This section looks for the strain along [100] under uniaxial stress that brings the maximum zone-centre phonon frequency without LO shift of ZrHfSi2O8 (C222) to 870.1 cm⁻¹ within 0.5 cm⁻¹. Each run is a PBE calculation in the unnamed code. Runs can only be done at the following settings: -1, -0.5, 0, +0.5 and +1 %.

Starting at 0 %, we obtain 865.2 cm⁻¹. That is too low. One run does not tell us which way to go, so we make a second run at +1 %, which gives 860.1 cm⁻¹. A linear estimate from the last two runs points to about −0.96 %. We take −1 %, the closest available setting, and get 870.2 cm⁻¹. This value is close enough to the target, and we stop after three runs.